We looked for the strain along [100] under uniaxial stress that brings the density of Al4CuRu (C2/m) to 5.52 g/cm³, with a tolerance of 0.01 g/cm³, using r2SCAN in VASP. The runs were limited to -3, -1.5, 0, +1.5 and +3 %, so no other settings were available to us.

The first run, at 0 %, gives 5.46 g/cm³. Our current value is too low. From physics we expect that stretching a crystal usually lowers its density. Following that, we chose -3 %, and it gave 5.52 g/cm³. That does it. -3 % gives 5.52 g/cm³, and we reached the target of 5.52 g/cm³ in two runs.